A crystal with the wanted minimum direct gap among crystals that contain indium

This search covers 13 crystals that contain indium. The aim is a minimum direct gap of 1.85 eV, within 0.07 eV, calculated with r2SCAN+D3(BJ)-ATM in the unnamed code, one crystal after another.

The table lists the volume per atom of every candidate, taken from earlier calculations.

```
candidate   structure  volume per atom (Å³)
Sc3InN4          Pmm2                13.618
In4SbP3         P-43m                27.628
InAuF4           Cmmm                16.806
Y2ScInN4         C2/m                13.220
Al2InSbP2        P3m1                24.742
Al2GaIn2N5        R3m                12.527
AlGa2InP4        Amm2                21.423
AlGa2InSb4       Amm2                30.158
Al2InSb3           Cm                30.865
Al3InO6           R-3                 9.452
AlGa4InN6          Cm                11.752
GaInS2          P-6m2                24.098
In7As6P            R3                27.752
```

The choice follows a trend from earlier results: in crystals that contain indium, the volume per atom and minimum direct gap mostly move in opposite directions, so a larger volume per atom points to a smaller minimum direct gap.

We start with Al2InSbP2 and get 1.03 eV. That is too low, so we move to a crystal with a smaller volume per atom: AlGa2InP4, at 21.423 Å³. It gives 1.72 eV. The result lies below the target. Next is Sc3InN4, whose volume per atom is smaller (13.618 Å³), and it yields 1.88 eV. This crystal is the one the search looks for, so it stops here.